Runs with rVV10 in the unnamed plane-wave code are used to determine the strain along [010] under uniaxial stress at which Zr3HfSe12 (Cm) has a uniaxial stress of 1.604 GPa, within 0.300 GPa. Calculations are available only at -3, -1.5, +1.5 and +3 %.

At -3 %, the first calculation gives -2.784 GPa.

At this stage the result is too low. It is known that more stretching needs more tensile stress, so the search moved to +1.5 %, which gave 1.597 GPa. This lies within the tolerance, so the search ends here.